We want the thickness of a film with (010) faces at which Hg2SeS (Cm) has an electron affinity of 4.347 eV. A deviation of up to 0.040 eV is acceptable. The calculations use PBE in CP2K. The atomic positions and cells had already been relaxed with PBEsol. Only the settings 4.3, 6.4, 8.5 and 10.6 Å are open to us.

First run: at 10.6 Å, the result is 4.667 eV. The search starts at the edge of the range of settings. That first value is already too high. So every remaining candidate lies on one side. Next comes 6.4 Å. The result is 4.364 eV. This falls within the tolerance. No further runs are needed.